### Setting the minimum direct gap of Mo2TeSe2S (Cm) by way of the strain along [001] under uniaxial stress

The target for Mo2TeSe2S (Cm) is a minimum direct gap of 0.87 eV, within 0.01 eV. The setting to find is the strain along [001] under uniaxial stress, and PBE+D3(BJ) calculations in VASP are used for it. Calculations can be done at -1.2, 0, +1.2 and +2.4 % and at no other setting.

A first run at +2.4 % comes out at 0.75 eV. We started at the end of the range, and the result came out too low. That leaves settings on one side only. Next is +1.2 %, which gives 0.81 eV. A straight line through the last two runs reaches the target at about 0.0 %. The nearest available setting is 0 %, which gives 0.87 eV. This meets the target, and we stop.